In this protocol the surface energy of 16 films with (11-20) faces is calculated one crystal after the other with PET-OMat-S+D3(BJ) in UPET until one of them reaches 0.57 J/m² within 0.04 J/m².

The table below gives, for each candidate, the mean nearest-neighbour distance obtained in earlier calculations.

| candidate | crystal structure | film | mean nearest-neighbour distance (Å) |
|---|---|---|---|
| Be2CdHgS4(11-20) | P3m1 | 3.7 Å | 2.19 |
| ZnSe(11-20) | wurtzite | 8.1 Å | 2.41 |
| ZnCd3Te2Se2(11-20) | P3m1 | 6.7 Å | 2.62 |
| Al2GaSbAs2(11-20) | P3m1 | 4.1 Å | 2.46 |
| InSb(11-20) | wurtzite | 4.6 Å | 2.82 |
| MgZn4Se4S(11-20) | R3m | 4.0 Å | 2.37 |
| Ga2In3Sb2As3(11-20) | R3m | 6.5 Å | 2.60 |
| AlInSe3(11-20) | R3c | 13.3 Å | 2.50 |
| Al2PN(11-20) | R3m | 6.9 Å | 1.97 |
| ZnBe3Te2S2(11-20) | R3m | 5.8 Å | 2.19 |
| Al2Ga3Sb5(11-20) | R3m | 6.5 Å | 2.67 |
| Zn3Cd2SeS4(11-20) | R3m | 6.0 Å | 2.37 |
| K5BrCl4(11-20) | R-3m | 4.6 Å | 3.02 |
| MgSiN2(11-20) | P3m1 | 7.7 Å | 1.77 |
| Zn2SeS(11-20) | P3m1 | 5.8 Å | 2.32 |
| Y3AlN4(11-20) | R-3m | 8.3 Å | 2.17 |

Earlier results for films with (11-20) faces show that those with a larger mean nearest-neighbour distance mostly have a lower surface energy, and this guides the choice of the next candidate.

The search starts with MgZn4Se4S(11-20), whose surface energy is calculated to be 0.47 J/m². This is too low, so the next candidate should have a smaller mean nearest-neighbour distance. We choose Zn2SeS(11-20), whose mean nearest-neighbour distance is 2.32 Å, and obtain 0.56 J/m². That agrees with the target of 0.57 J/m² closely enough, so this is the crystal in question, and the search stops.